A search was made for the biaxial strain in the (0001) plane at which the density of Ga2TeSe (P-6m2) equals 5.583 g/cm³ to within 0.010 g/cm³, using LDA as implemented in CP2K. Calculations are available only at -2.4, -1.2, 0, +1.2 and +2.4 %, so the search is confined to these settings.

The value obtained at +1.2 %, the starting point, is 5.357 g/cm³.

Because stretching a crystal usually lowers its density, a result that is too low points to the side of the range where -1.2 % lies, and the run at that setting gave 5.495 g/cm³.

A straight line through the last two results reaches the target at about -2.7 %. The nearest available setting is -2.4 %, which gives 5.576 g/cm³.

That result falls within the tolerance, which brought the search to an end.